Which of the crystals that contain arsenic has the minimum direct gap we want?

I look among 11 crystals that contain arsenic for one with a minimum direct gap of 0.91 eV, within 0.07 eV. Each candidate is calculated separately with vdW-DF-C09 in SIESTA 5.4.2.

Earlier calculations give the mean nearest-neighbour distance for each candidate, as listed here.

| candidate | structure | mean nearest-neighbour distance (Å) |
|---|---|---|
| Ga7InAs3P5 | Cm | 2.4060 |
| Al5As2P3 | R3m | 2.4058 |
| Ga7As3P4 | R3m | 2.4040 |
| GaIn2AsP2 | I-4m2 | 2.5034 |
| GaAs | wurtzite | 2.4731 |
| Sr3SbAs | Pm-3m | 3.1164 |
| AlAs | zinc blende | 2.4724 |
| Al6AsP5 | P3m1 | 2.3963 |
| Ga6SbAsP4 | C222 | 2.4212 |
| Al4SbAs3 | Amm2 | 2.4998 |
| In6AsP5 | P3m1 | 2.5765 |

For crystals that contain arsenic, a larger mean nearest-neighbour distance has mostly gone with a smaller minimum direct gap in earlier results, and this guides my choice.

My first calculation is for Al6AsP5, which gives 2.01 eV.

I need a lower value, so I go to a crystal with a larger mean nearest-neighbour distance. For In6AsP5, with 2.5765 Å, I get 0.27 eV.

The last two results, joined by a straight line, point to a mean nearest-neighbour distance of about 2.5102 Å. I pick GaIn2AsP2, the nearest remaining candidate with 2.5034 Å, which gives 0.37 eV.

Too low. The next candidate should have a smaller mean nearest-neighbour distance, so I pick Ga7As3P4 (2.4040 Å), which gives 0.87 eV.

So this crystal is the one I wanted, and I stop here.